Crystals of space group P3m1 selected by their mean nearest-neighbour distance

Using r2SCAN in the unnamed plane-wave code, we calculate the mean nearest-neighbour distance of 12 crystals of space group P3m1 one at a time until one reaches 2.342 Å, within 0.030 Å. Each candidate's mean atomic mass, known beforehand, appears in the table below.

```
candidate	mean atomic mass (u)
Ga3InP4	56
Si11Sn	36
Ta2CN	97
Ti2NbCN2	38
NbSi5C6	25
AlGa5N6	38
AlGa2As2N	55
MgCd2CoO4	47
In3NiCu	93
CdCu2HgS4	71
Cd2Hg2TeS3	106
TaSi2SnC2	63
```

Earlier results for crystals of space group P3m1 show that those with a higher mean atomic mass mostly have a larger mean nearest-neighbour distance. This trend guides the choice among the candidates. The first candidate is AlGa2As2N, and its mean nearest-neighbour distance comes out as 2.198 Å. That falls short of the target, which points to a higher mean atomic mass. The next candidate is CdCu2HgS4 (71 u), and it yields 2.348 Å. The search thus ends with this crystal, which matches the target of 2.342 Å within the tolerance. In total it took two runs.